Which of 9 crystals that contain gallium has a band gap of 0.56 eV, within 0.07 eV? We calculate the band gap one candidate at a time with PBE in SIESTA. Earlier calculations give the volume per atom of each candidate, listed below.

| candidate | volume per atom (Å³) |
|---|---|
| Ga4AsP3 (P3m1) | 21.98 |
| GaInP2 (R3m) | 24.07 |
| ScAlGaN3 (Imm2) | 10.07 |
| AlGa2InSb4 (P3m1) | 32.12 |
| ScGa2InO6 (P-3m1) | 11.83 |
| AlGaPN (P-6m2) | 16.12 |
| Ru3GaC (Pm-3m) | 13.10 |
| YSc2Ga2N5 (R-3m) | 11.51 |
| GaInSbAs (R3m) | 30.44 |

For crystals that contain gallium, earlier results mostly pair a larger volume per atom with a smaller band gap. Candidates are picked with this in mind.

1. Starting from ScGa2InO6, the calculated band gap is 1.77 eV.
2. The value lies above the target. Next is GaInP2, whose volume per atom of 24.07 Å³ is larger, and it gives 0.53 eV.

This crystal is the one sought, so the search ends after two runs.